Locating a chosen density within crystals of space group I4/mmm that contain oxygen

I looked for a crystal among 10 crystals of space group I4/mmm that contain oxygen with a density of 7.3 g/cm³, within 0.1 g/cm³, calculating the density for one candidate at a time with r2SCAN in the unnamed plane-wave code. The table below gives the known mean atomic mass for every candidate.

```
candidate     mean atomic mass (u)
Li2La2Si3O10                    32
Ba3In2Cl2O5                     66
Bi2SeO2                        106
Gd2SbO2                         94
Ca2VO4                          28
K2La2Si3O10                     35
Na2La2Si3O10                    33
La2PO2                          68
Sr2CrO4                         42
MgZn4O5                         37
```

Among crystals of space group I4/mmm that contain oxygen, a higher mean atomic mass has mostly gone with a higher density in earlier results, and I chose candidates accordingly. For the first candidate, La2PO2, the calculation gives 5.4 g/cm³. Since the result falls short of the target, the next candidate has a higher mean atomic mass. I took Bi2SeO2 (106 u) and obtained 9.4 g/cm³. A straight line through the last two results puts the target at a mean atomic mass of about 86 u. Of the remaining candidates, Gd2SbO2 comes nearest (94 u), and it gives 7.7 g/cm³. I stopped the search at this point. The results and the search rule put the wanted mean atomic mass between 68 u and 94 u, but no untried candidate lies in this interval. Of the crystals I computed, Gd2SbO2 came closest, at 7.7 g/cm³.